**Finding a crystal with a chosen basal-plane phonon-limited resistivity at 300 K among crystals that contain copper**

Using the unnamed code with PBEsol, we calculate the basal-plane phonon-limited resistivity at 300 K of one candidate at a time until one of the 9 crystals that contain copper comes within 1.0 μΩ cm of 9.8 μΩ cm. Before starting, it helps to look at what is already known. The Fermi velocity of each candidate has been calculated before and is given below.

| candidate | structure | mean Fermi velocity (×10⁵ m/s) |
|---|---|---|
| MgCu2 | P6/mmm | 10.22 |
| Ti2AlCu | P4mm | 2.40 |
| CuAgRhIr | P3m1 | 3.85 |
| TiCuAgRu | I-4m2 | 3.02 |
| TiCuRuW | P4mm | 3.70 |
| TaCo2Cu | P4/mmm | 4.18 |
| Ti2CuW | P4/mmm | 3.32 |
| CuPdSnSb | P3m1 | 9.12 |
| In2CuAg | P-3m1 | 10.42 |

We can use what is known about crystals that contain copper. In earlier results, those with a higher Fermi velocity mostly had a lower basal-plane phonon-limited resistivity at 300 K, and we choose the next candidate accordingly. We start with Ti2AlCu. Its basal-plane phonon-limited resistivity at 300 K is 54.6 μΩ cm. Too high. We therefore choose In2CuAg, with a higher Fermi velocity of 10.42 ×10⁵ m/s, and obtain 7.5 μΩ cm. A linear estimate from the last two results points to a Fermi velocity near 10.03 ×10⁵ m/s. The closest remaining candidate is MgCu2 (10.22 ×10⁵ m/s), which gives 4.9 μΩ cm. With MgCu2, the result moved away from the target although the Fermi velocity pointed the other way. We take this into account and go on. Since we are below the target, we move to a lower Fermi velocity. The candidate is CuPdSnSb (9.12 ×10⁵ m/s), and it gives 9.5 μΩ cm. This result agrees with 9.8 μΩ cm within the tolerance, and the search ends with this crystal after four runs.